The aim is to find the share of Si replaced by Ge at which the density of Si3Sn (R3m) reaches 4.70 g/cm³, within 0.08 g/cm³. Calculations with PBE in CP2K 2026.2 answer this. Runs could be carried out at 0, 33.3, 66.7 and 100 % and at no other setting.

A first calculation is made at 100 %. It yields 5.15 g/cm³. The first run was made at an extreme setting. Its result was too high. This left only the settings on one side as candidates. The next choice was 66.7 %, which gave 4.67 g/cm³. This result lies within the tolerance, so the search ends here.